Finding a crystal with a set electron affinity among films with (110) faces

The task is to find which of 11 films with (110) faces has an electron affinity of 4.832 eV, within 0.070 eV. The electron affinity is calculated one candidate at a time with PBEsol in GPAW 26.7.0.

From earlier calculations, the mean nearest-neighbour distance of each candidate is already known:

```
candidate        crystal structure                    film  mean nearest-neighbour distance (Å)
GaCuSe2(110)                 I-42d                   3.9 Å                               2.3491
TiO2(110)                   rutile                   9.7 Å                               1.8863
ZnO(110)               zinc blende                   9.7 Å                               1.9211
GaInTl2Se4(110)               P2/m                  13.6 Å                               2.5993
InP(110)               zinc blende                  22.9 Å                               2.5316
AlP(110)                         –  10 Å, P at the surface                               2.3447
Pb2TeS(110)                 P4/mmm                  12.6 Å                               2.8817
CuI(110)               zinc blende                  18.9 Å                               2.5599
CdS(110)               zinc blende                   8.2 Å                               2.4642
RbCl(110)                CsCl type                  16.5 Å                               3.3407
SnSeS(110)                    Imma                   5.3 Å                               2.5178
```

A helpful pattern from earlier work on films with (110) faces is that those with a larger mean nearest-neighbour distance mostly have a smaller electron affinity. We can use that to decide which candidate to try.

The first candidate is RbCl(110), and its electron affinity comes out at 1.136 eV. The value is too low. Going to a smaller mean nearest-neighbour distance leads to ZnO(110) at 1.9211 Å, which gives 4.904 eV. The value is too high. Going to a larger mean nearest-neighbour distance leads to AlP(110) at 2.3447 Å, which gives 4.813 eV. This is close enough to the target of 4.832 eV, so the search ends here, after three runs.